Searching among films that contain sulfur for a chosen work function

Calculations with PBEsol, run in VASP, are used here to find which of 10 films that contain sulfur has a work function of 5.316 eV, within a tolerance of 0.050 eV, testing one candidate at a time. Previous calculations have established the mean nearest-neighbour distance of every candidate. These values are collected in the following table.

```
candidate         crystal structure                    film  mean nearest-neighbour distance (Å)
ReTeS(001)                    F-43m                  10.0 Å                               2.4538
Pt2Te2SeS(11-20)               P3m1                   5.8 Å                               2.4702
YTi2S4I(101)                 P4/mmm                  12.4 Å                               2.3994
Ta4SeS(110)                    P4mm                   4.7 Å                               2.5660
NbVS4(100)                     Cmmm                  16.4 Å                               2.3166
SnS(110)                  rock salt                   6.1 Å                               2.7788
Pt2TeS(010)                  P2_1/m                   5.7 Å                               2.3729
Mo3Si3S2O10(100)                  –  10 Å, S at the surface                               1.8627
LuS(001)                  rock salt                   5.3 Å                               2.6526
TlNi2S2(101)                 I4/mmm                  10.7 Å                               2.3218
```

For films that contain sulfur, earlier results suggest a useful rule: where the mean nearest-neighbour distance is larger, the work function is mostly smaller. This helps decide which candidate to try.

We start with TlNi2S2(101). Its work function is 4.879 eV.

The result is below the target. Turning to a crystal with a smaller mean nearest-neighbour distance, we pick NbVS4(100) (2.3166 Å) and get 5.287 eV.

This is close enough to the target of 5.316 eV, so this crystal is the one the search was looking for, found after two runs.